Lattice parameter a of BaS (rock salt) and the share of S replaced by Se required for a given value

The lattice parameter a of BaS (rock salt) is to be brought to 6.352 Å, within 0.010 Å, by adjusting the share of S replaced by Se. Each run is a PET-OMAD-S calculation in UPET 0.3.1. The available runs are limited to the settings 0, 25, 50, 75 and 100 %.

The first calculation, at 75 %, yields 6.511 Å. With the value too high and only one run available, the direction is unknown, and a second run at 25 % returns 6.401 Å. From the last two runs, a linear estimate puts the target at about 3 %. At 0 %, the nearest setting to this, the result is 6.346 Å. The result meets the target within the tolerance, and the search stops here, after three runs.